At which biaxial strain in its plane does the film height of GaInSe2 (single layer) reach 5.12 Å, within 0.01 Å? This section answers the question with optB86b-vdW calculations in VASP. Calculations are available at -0.75, 0, +0.75 and +1.5 % and at no other settings.

At +1.5 %, the first run gives a value of 5.08 Å.

The first run was made at an extreme setting, and the result was below the target. This leaves settings on one side only. We therefore try +0.75 % next and obtain 5.11 Å. This is within the tolerance, so the search ends after two runs.